A screen of films with (001) faces that contain platinum for a given surface energy

We search among 11 films with (001) faces that contain platinum for one with a surface energy of 1.368 J/m². A difference of 0.050 J/m² is allowed. Each candidate is calculated in turn with MEAM in LAMMPS. We already have the mean nearest-neighbour distance for all candidates from earlier calculations. They are listed below.

```
candidate	crystal structure	film	mean nearest-neighbour distance (Å)
Cu2Pt(001)	I4/mmm	19.6 Å	2.577
Ni3Pt2(001)	C2/m	8.4 Å	2.483
PtMo(001)	Pmma	9.8 Å	2.720
Cu4Pt(001)	Immm	19.5 Å	2.539
Pt(001)	fcc	5.9 Å	2.741
NiPt3(001)	C2/c	8.9 Å	2.652
VPt2(001)	Immm	8.4 Å	2.682
AlPt(001)	P2_13	9.8 Å	2.498
Pt2Mo(001)	Immm	8.3 Å	2.692
Ni3Pt(001)	C2/c	7.3 Å	2.489
TiPt8(001)	I4/mmm	7.9 Å	2.725
```

The mean nearest-neighbour distance helps us here. In earlier results for films with (001) faces that contain platinum, crystals with a larger mean nearest-neighbour distance mostly also had a higher surface energy.

First we calculate TiPt8(001). Its surface energy is 2.520 J/m².

The result is too high. A crystal with a smaller mean nearest-neighbour distance should help. We choose AlPt(001), at 2.498 Å, and get 1.404 J/m².

This crystal meets the target of 1.368 J/m². The search ends after two runs.